At which biaxial strain in the (0001) plane does the mean nearest-neighbour distance of MgZn2SeS2 (P3m1) come to 2.4323 Å, within 0.0020 Å? Runs with LAK in VASP were made to find out. Runs were possible only at the following settings: -3, -1.5, 0, +1.5 and +3 %.

A first run at 0 % gave 2.4098 Å.

The next setting, +1.5 %, was chosen on the side indicated by the fact that stretching a crystal usually moves its atoms apart, as the value so far was too low. It gave 2.4257 Å.

Still short of the target after a step in the right direction, the search continued to +3 %. It gave 2.4315 Å.

This was within the tolerance, and the search ended after three runs.